The aim is to find, among 13 crystals with the cubic perovskite structure, one whose Young's modulus comes to 177.4 GPa, within 8.0 GPa. I ran PBEsol in VASP for one candidate at a time.

The table below lists the mean nearest-neighbour distance of each candidate, taken from earlier calculations.

| candidate | mean nearest-neighbour distance (Å) |
|---|---|
| CaNbO3 | 2.1726 |
| CsZnCl3 | 2.6842 |
| CsScBr3 | 2.8993 |
| RbBiO3 | 2.3051 |
| LaCuO3 | 2.0686 |
| TlPbBr3 | 3.1526 |
| HfGeO3 | 2.1946 |
| SrZrO3 | 2.2380 |
| CsMoF3 | 2.3171 |
| BaFeO3 | 2.1139 |
| KSnF3 | 2.5166 |
| LiNbO3 | 2.1244 |
| CsCaF3 | 2.4351 |

Earlier results show that, among crystals with the cubic perovskite structure, a larger mean nearest-neighbour distance mostly goes with a lower Young's modulus. This guided which candidate I tried next. The search began with KSnF3, which gave a Young's modulus of 38.6 GPa. To bring the value up, I turned to a crystal with a smaller mean nearest-neighbour distance. That was LaCuO3, at 2.0686 Å, which gave 237.8 GPa. A straight line through the last two results puts the target at a mean nearest-neighbour distance of about 2.2044 Å. Of the candidates left, HfGeO3 comes nearest with 2.1946 Å, and it gave 209.6 GPa. Following a straight line through the last two results leads to a mean nearest-neighbour distance of about 2.3385 Å. I ran CsMoF3, the nearest remaining candidate at 2.3171 Å, and obtained 68.5 GPa. The last two results place the target at a mean nearest-neighbour distance of about 2.2226 Å on a straight line. Nearest among the remaining crystals is SrZrO3 (2.2380 Å), which gave 238.1 GPa. A linear estimate from the last two results points to a mean nearest-neighbour distance of about 2.2663 Å. Among those left, RbBiO3 with 2.3051 Å comes closest, and its result was 172.7 GPa. With this result within the tolerance, the search is over after six runs, and this is the crystal I was after.